Which of the crystals that contain molybdenum reaches a target mean nearest-neighbour distance

The question is which of 15 crystals that contain molybdenum has a mean nearest-neighbour distance of 2.223 Å, to within 0.020 Å. We answer it with RPBE calculations in SIESTA 5.4.2, one candidate at a time.

The following table gives the mean atomic mass of each candidate, available before the search.

| candidate | mean atomic mass (u) |
|---|---|
| TiMoSi3Ge (C2) | 50 |
| WMo (P4/mmm) | 140 |
| Co3Ni3WMo (P3m1) | 79 |
| MoP (WC type) | 63 |
| TaMoN2 (P6_3/mmc) | 76 |
| WMo (CsCl type) | 140 |
| NbWMo (I4mm) | 124 |
| NbMoN2 (P6_3/mmc) | 54 |
| Zr3Mo2Si3 (P6_3/mcm) | 69 |
| NbVMo (I4mm) | 80 |
| Ru3Mo2 (R-3m) | 99 |
| MoSnO4F2 (Pmmm) | 40 |
| WMo (Cmmm) | 140 |
| Ni3Mo (Pmmn) | 68 |
| TaNbMo (I4mm) | 123 |

In earlier results for crystals that contain molybdenum, the mean nearest-neighbour distance is mostly larger where the mean atomic mass is higher. This guides which candidate we examine next.

We start with NbVMo, whose mean nearest-neighbour distance comes out at 2.716 Å.

The value exceeds the target, and we choose MoSnO4F2, whose mean atomic mass is lower at 40 u. It gives 1.936 Å.

The last two results place the target at a mean atomic mass of about 55 u on a straight line. Nearest among the remaining crystals is NbMoN2 (54 u), which gave 2.218 Å.

With this result, the search finds the crystal that matches the target of 2.223 Å.